The maximum zone-centre phonon frequency without LO shift of Sc2AlN3 (P-3m1) versus the strain along [1-100] under uniaxial stress, and where it meets the target

Using MACE-MPA-0 in MACE 0.3.16, I searched for the strain along [1-100] under uniaxial stress at which Sc2AlN3 (P-3m1) has a maximum zone-centre phonon frequency without LO shift of 679.5 cm⁻¹, within 0.6 cm⁻¹. As for the grid, it covers 0, +1, +2 and +3 % and nothing in between, since no other settings could be run.

The first run, at +3 %, gives 672.4 cm⁻¹. With the first run at the end of the range already too low, the search could only move one way. Running +1 % gave 679.6 cm⁻¹. With that, the target is met within tolerance and no further runs are needed.